This section asks one question. What pressure gives TiSi2GeO8 (P3m1) a volume per atom of 18.7 Å³, within 0.1 Å³? Runs with rigid-ion Morse in LAMMPS settle it. We can compute results at 0, 5, 10, 15 and 20 GPa, and at no other setting.

We start at 15 GPa. The result is 17.5 Å³. The current result is too low. Because pressure lowers the volume per atom, the search turned to 10 GPa, which gave 18.0 Å³. Drawing a straight line through the last two results gives about 3.0 GPa. The run at 5 GPa, the nearest setting, yields 18.7 Å³. This is within the tolerance, and the search ends.